Here the search is over 14 crystals of space group P1 for a band gap of 1.399 eV, allowing 0.100 eV. The calculations are done one at a time with PBE in SIESTA. The atomic positions and cell shapes were taken from a prior PBEsol relaxation.

As a guide, the mean atomic mass of all candidates is listed here.

| candidate | mean atomic mass (u) |
|---|---|
| ScAlGa2O6 | 31 |
| Sc2AlGa4InO12 | 35 |
| YSc2In2N5 | 48 |
| ScAlGa4In2O12 | 39 |
| ZrHf2Ge3N8 | 56 |
| ZrHf2Sn3N8 | 65 |
| Mg4SiGeSn2N8 | 34 |
| B3P2C6N | 15 |
| La2YScBe4O10 | 34 |
| Al2GaInSbAs3 | 73 |
| ZrHf2Si3N8 | 46 |
| HfTiV2O8 | 38 |
| Al5InAs2P4 | 44 |
| Si10Ge5Sn | 48 |

To choose the next candidate, it helps that for crystals of space group P1 a higher mean atomic mass has mostly gone with a smaller band gap in earlier results.

First up is Sc2AlGa4InO12, and its band gap is 2.664 eV.

Since the result is too high, I moved to a crystal with a higher mean atomic mass, namely YSc2In2N5 (48 u), which gives 1.441 eV.

So this is the one, and the search ends after two runs.